Here is how I searched the 11 films that contain tin for one with an ionisation energy of 6.393 eV, to within 0.080 eV. Each ionisation energy was calculated separately with r2SCAN in GPAW. Before these calculations, the structures were relaxed with PBEsol. From earlier calculations, the band gap of each candidate is already known, as the table below shows.

| candidate | crystal structure | film | band gap (eV) |
|---|---|---|---|
| Si5Sn(11-20) | P3m1 | 4.0 Å, H-capped | 2.3 |
| TiSnS4(110) | – | 8 Å, S at the surface | 0.9 |
| HfSnS4(110) | – | 8 Å, S at the surface | 1.2 |
| Si3Sn(010) | Fmm2 | 19.2 Å, H-capped | 0.6 |
| TiSnSe4(110) | Imma | 10.4 Å | 0.7 |
| Hf3Sn3Te2S10(110) | – | 8 Å, Te at the surface | 0.5 |
| Ge5Sn(010) | Imm2 | 18.5 Å, H-capped | 0.4 |
| Ti3Sn3Se2S10(110) | – | 8 Å, Se at the surface | 0.8 |
| SiGe3Sn2(100) | Imm2 | 8.3 Å, H-capped | 0.7 |
| Cu2SnS3(010) | Cc | 11.4 Å | 0.3 |
| CdSnTeSe(11-20) | R3m | 4.3 Å | 1.7 |

Earlier results for films that contain tin show that those with a larger band gap mostly have a higher ionisation energy, and I used this to guide the choice.

To begin with I took Hf3Sn3Te2S10(110), which gave 5.790 eV. Since the result was below the target, I moved to TiSnS4(110), with a larger band gap of 0.9 eV, and got 6.316 eV. That matches 6.393 eV, so this crystal is the one the search was after.